The aim of this search is to find the strain along [110] under uniaxial stress at which the volume per atom of Hf4ZnSi (I422) reaches 19.339 Å³, within 0.020 Å³. Each setting is checked by a calculation with PBE in VASP. No runs can be made between the listed settings, which are -2, -1, 0, +1 and +2 %.

The initial run is made at 0 % and returns 19.180 Å³. It is known that stretching a crystal usually gives it more volume. With the value so far too low, the workflow continues on the side this indicates and calculates +1 %, which yields 19.260 Å³. Drawing a straight line through the two most recent results puts the target near +2.0 %, so the next run uses the closest available setting, +2 %, and obtains 19.342 Å³. The value is close enough to the target, and the workflow ends the search at this point.